# Searching among crystals that contain iodine for a given band gap

Among 12 crystals that contain iodine, we look for one whose band gap comes to 2.33 eV, allowing 0.10 eV. The band gap is obtained with r2SCAN+rVV10 in the unnamed plane-wave code, candidate by candidate. As a guide, the known mean atomic mass of each candidate is collected in the table that follows.

| candidate | structure | mean atomic mass (u) |
|---|---|---|
| CuI | P4/nmm | 95.2 |
| BeI2 | CdI2 type | 87.6 |
| HfI4 | C2/c | 137.2 |
| PbI2 | R-3m | 153.7 |
| KI | zinc blende | 83.0 |
| CuI | R-3m | 95.2 |
| CrI3 | BiI3 type | 108.2 |
| KI | rock salt | 83.0 |
| AuI | P4_2/ncm | 161.9 |
| GaI3 | P2_1/c | 112.6 |
| MgI2 | CdI2 type | 92.7 |
| HgI2 | 2H-MoS2 type | 151.5 |

In the search that follows, one guide is the trend seen earlier for crystals that contain iodine: where the mean atomic mass is higher, the band gap is mostly smaller.

Calculated first, MgI2 has a band gap of 4.09 eV.

Since the value exceeds the target, the search moves to HfI4, whose mean atomic mass of 137.2 u is higher. Its result is 2.31 eV.

This crystal is the one sought, and the search ends after two runs.